We sought the biaxial strain in the (111) plane at which the in-plane stress of Na3ClO (Pm-3m) reaches -0.7 GPa, within 0.2 GPa, using PBEsol+D3(BJ) calculations in GPAW. Runs can be performed at -2, -1, +1 and +2 %, and at no other setting.

The initial run at +1 % resulted in 0.7 GPa.

So far the result is too high. It is known that more stretching needs more tensile stress. The search therefore moves to -1 %. There the value is -0.8 GPa.

This lies within the tolerance of the target value. No further runs are needed.

From interpolation between the runs, exactly -0.7 GPa corresponds to about -0.87 %.